# Screening films that contain lead for a target electron affinity

Candidates come from a set of 8 films that contain lead, and r2SCAN calculations in GPAW give the electron affinity of each in turn until one reaches 2.15 eV, within 0.01 eV. All calculations use structures relaxed beforehand with PBEsol.

Earlier calculations give the band gap of each candidate, as listed below.

| candidate | crystal structure | film | band gap (eV) |
|---|---|---|---|
| CdPbTe2(11-20) | R-3m | 4.4 Å | 1.31 |
| PbTe(110) | rock salt | 9.1 Å | 1.07 |
| Ge3Pb2Te5(11-20) | – | 10 Å, Pb at the surface | 0.32 |
| SnPb2TeSe2(100) | Immm | 8.7 Å | 0.46 |
| Pb2SeS(100) | Pmn2_1 | 8.6 Å | 1.27 |
| PbF2(111) | fluorite | 10.2 Å | 4.63 |
| Cd2Pb3Te5(100) | C2/m | 6.4 Å | 0.27 |
| PbSe(001) | rock salt | 15.4 Å | 0.87 |

Among films that contain lead, a larger band gap mostly goes with a smaller electron affinity, according to earlier results. The search uses this to choose among the candidates.

The search begins with CdPbTe2(11-20). Its electron affinity comes out at 3.75 eV. This is too high, so the next candidate has a larger band gap: PbF2(111), at 4.63 eV. It gives 2.15 eV. After two runs, PbF2(111) reaches 2.15 eV and so meets the target of 2.15 eV.